The task is to find the biaxial strain in the (010) plane that brings the mean nearest-neighbour distance of MnNi2Pt (Pmm2) to 2.4609 Å. A deviation of up to 0.0030 Å is accepted. We use SevenNet-0 in SevenNet. Only the settings -2.4, -1.6, -0.8 and 0 % are available for runs.

The search begins at 0 %, with a result of 2.5234 Å. A value that is too high calls for a change of setting. Since stretching a crystal usually moves its atoms apart, the change went toward -0.8 %. This gave 2.5017 Å. The last two runs define a straight line. It meets the target near -2.30 %. The nearest setting we can use is -2.4 %, which gives 2.4591 Å. This is within the tolerance, and the search ends.